Using PET-OMat-S in UPET, I vary the pressure until the lattice parameter a of AlGa2AsP2 (P3m1) is 3.915 Å to within 0.005 Å. For this, I am restricted to runs at 0, 2, 4 and 6 GPa.

I started at 0 GPa and got 3.948 Å. The current value is too high, and pressure usually shortens the lattice parameters. That points me to 2 GPa, which came out at 3.913 Å.

Good enough: the result is within tolerance, and I made two runs in total. For exactly 3.915 Å, interpolation between runs gives a setting of about 1.89 GPa.